At which pressure does the lattice parameter b of Cu4AgAs3S4 (Pm) come to 3.715 Å, within 0.008 Å? Calculations with PBE in VASP are used to answer this. No runs can be made at settings other than 0, 2, 4 and 8 GPa.

The first run, at 0 GPa, gives 3.875 Å. So far the result is too high. It is known that pressure usually shortens the lattice parameters. This points to 4 GPa as the next setting, and it gives 3.783 Å. The last two runs define a straight line that meets the target at about 7.0 GPa. Running at the nearest available setting, 8 GPa, gives 3.717 Å. The value falls inside the tolerance, which ends the search.

All runs are summarised below in order of execution.

| pressure (GPa) | b (Å) |
|---|---|
| 0 | 3.875 |
| 4 | 3.783 |
| 8 | 3.717 |